At which strain along [001] under uniaxial stress does the volume per atom of CdGeP2 (I-42d) come to 22.36 Å³, within 0.01 Å³? We answer this with r2SCAN calculations in the unnamed code. Only the following settings can be computed: -1.5, -1, -0.5 and 0 %.

A run at 0 % comes first. It returns 22.46 Å³. The value so far is too high. We know that stretching a crystal usually gives it more volume. The next setting is therefore −1 %. It gives 22.39 Å³. A straight line through the last two runs reaches the target at about −1.43 %. The nearest available setting is −1.5 %. It gives 22.36 Å³. The target of 22.36 Å³ is met within the tolerance. The search stops here.